Goal: find which of 11 crystals that contain aluminium has a minimum direct gap of 0.984 eV, within 0.200 eV. We calculate the minimum direct gap one candidate at a time with HSE06@PBE in GPAW. Before these calculations, another method, PBEsol, relaxes the crystal structures.

We already have the mean atomic mass of each candidate, listed here:

\begin{tabular}{lr}
\hline
candidate & mean atomic mass (u) \\
\hline
Al2Ru (Fddd) & 51.7 \\
Al2GaInP4 (Amm2) & 45.3 \\
LuAlO3 (I4/mcm) & 50.0 \\
LaAl2BiO6 (R32) & 49.8 \\
Al3GaAs3P (Pm) & 50.8 \\
AlGa5Sb6 (R3) & 92.2 \\
Al2GaBN4 (P3m1) & 23.8 \\
AlGaInN3 (Cc) & 42.3 \\
YAl2N3 (Cmc2\_1) & 30.8 \\
AlGaInP3 (Cm) & 50.7 \\
Al4Ga2Sb3As3 (Cm) & 69.8 \\
\hline
\end{tabular}

Earlier results for crystals that contain aluminium show that those with a higher mean atomic mass mostly have a smaller minimum direct gap. This guides the choice of candidates.

The calculation for AlGa5Sb6, our first pick, gives 0.688 eV. Since the value is too low, we try Al4Ga2Sb3As3, which has a lower mean atomic mass (69.8 u). Result: 0.998 eV. Al4Ga2Sb3As3 yields 0.998 eV, close enough to 0.984 eV. Done after two runs.